The task is to find, among 11 crystals of space group R-3m that contain oxygen, one with an elastic constant C33 of 287.02 GPa, within 6.00 GPa. Candidates are calculated one after another with rigid-ion Morse in LAMMPS. The following table collects the mean nearest-neighbour distance of the candidates, as obtained in earlier calculations.

| candidate | mean nearest-neighbour distance (Å) |
|---|---|
| Mg4Zn3O7 | 2.100 |
| Mg3ZnSn2O8 | 1.972 |
| Ca4ZnO5 | 2.319 |
| Co2Ni3O5 | 2.104 |
| SrMgO2 | 2.292 |
| NiO | 2.095 |
| MgZn4O5 | 2.089 |
| Ca3Zn2O5 | 2.243 |
| Mg3ZnGe2O8 | 1.840 |
| CaZnO2 | 2.203 |
| Zr4TiO10 | 2.168 |

The choice is guided by earlier results for crystals of space group R-3m that contain oxygen, in which a larger mean nearest-neighbour distance mostly goes with a lower elastic constant C33.

First, Ca3Zn2O5 is calculated, with a result of 245.03 GPa. Because the last result is too low, the next choice is Zr4TiO10, a crystal with a smaller mean nearest-neighbour distance (2.168 Å). It gives 407.67 GPa. From a straight line through the two most recent results, the target corresponds to a mean nearest-neighbour distance of about 2.224 Å. The closest remaining crystal is CaZnO2 (2.203 Å), with a result of 262.17 GPa. The outcome of this search is negative. Based on the results in hand and on the rule that steered the choice of candidates, we expected the right crystal to have a mean nearest-neighbour distance somewhere between 2.168 Å and 2.203 Å. The remaining candidates all lie outside that range, so no further run was set up. Of the crystals computed, CaZnO2 gave the nearest value, 262.17 GPa.